Which biaxial strain in the (001) plane gives Si5GeN8 (Pm) a mean nearest-neighbour distance of 1.770 Å? A deviation of up to 0.001 Å is accepted. The mean nearest-neighbour distance is calculated with GFN1-xTB in tblite 0.8.0. Only -2.4, -1.6, -0.8 and 0 % are open to calculation.

The first setting tried is 0 %. It yields 1.774 Å. The value so far is too high. Since stretching a crystal usually moves its atoms apart, the next setting is -0.8 %. It gives 1.770 Å. The target is 1.770 Å, and this result lies within the tolerance. We stop here.